At which biaxial strain in the (0001) plane does the minimum direct gap of In2O3 (R-3c) come to 1.02 eV, within 0.01 eV? Calculations with PBE in VASP answer this. Calculations can be run only at the following settings: 0, +1.2, +2.4 and +3.6 %.

The first run, at +1.2 %, gives 0.96 eV. The value is too low, and a single run does not indicate the direction. A second run at +3.6 % therefore follows, and it gives 0.73 eV.

The last step went the wrong way, so the next run is at 0 %, on the other side. It gives 1.02 eV. This is within the tolerance, so the search ends here after three runs.